## NbWSe2S2 (single layer): biaxial strain in its plane required for a target mean nearest-neighbour distance

We seek the biaxial strain in its plane at which the mean nearest-neighbour distance of NbWSe2S2 (single layer) reaches 2.4841 Å within 0.0010 Å, using calculations with PBE in VASP. The accessible settings are limited to -1.6, -0.8, 0, +0.8 and +1.6 %.

The first run, at 0 %, gives 2.4735 Å. Because stretching a crystal usually moves its atoms apart, a value that is too low calls for +0.8 %. This gives 2.4788 Å. From a straight line through the last two results, the target lies at about +1.60 %. We run at +1.6 %, the nearest setting available, and obtain 2.4840 Å. The result matches the target of 2.4841 Å within tolerance, and no further runs are needed.

For reference, the complete sequence of runs is tabulated below.

| strain (%) | mean nearest-neighbour distance (Å) |
|---|---|
| 0 | 2.4735 |
| 0.8 | 2.4788 |
| 1.6 | 2.4840 |